We determine at what pressure the mean nearest-neighbour distance of Ta5Al2C3 (R-3m) comes to 2.3073 Å within a tolerance of 0.0020 Å. The calculations are carried out with r2SCAN in VASP 6.6.1. Within the present set of calculations, the setting can take only the values 0, 4, 8 and 16 GPa, and values in between are not accessible.

Starting at 0 GPa, we obtain 2.3193 Å. As the current result is too high and pressure usually brings the atoms closer together, the search continues on the side this indicates, with 8 GPa. That run gives 2.2966 Å. From a straight line through the last two points, the target should lie at about 4.2 GPa. The closest setting that can be used is 4 GPa, which yields 2.3076 Å. Since this falls inside the tolerance, the search ends, after three runs in total.